We look for the share of Hf replaced by Mn at which Hf3GaC (Cmcm) has a lattice parameter a of 3.298 Å, within 0.008 Å, and run PET-OMat-S calculations in UPET to find it. The data set contains runs at 0, 5.56, 8.33 and 16.67 % only.

The first run, at 0 %, gives 3.372 Å.

A value that is too high at the outermost setting leaves only one direction open. The search therefore tries 8.33 % next and obtains 3.313 Å.

The direction is right but the step is too small. A run further on, at 16.67 %, gives 3.272 Å.

No setting meets the target. The results at 8.33 % and 16.67 %, two neighbouring settings, bracket 3.298 Å, but neither lies within the tolerance. The closest is 8.33 %, with 3.313 Å, and a straight line between the two results reaches the target at about 11.4 %.

This table collects the runs described so far and keeps their order of execution.

<table>
<tr><th>share replaced (%)</th><th>a (Å)</th></tr>
<tr><td>0</td><td>3.372</td></tr>
<tr><td>8.33</td><td>3.313</td></tr>
<tr><td>16.67</td><td>3.272</td></tr>
</table>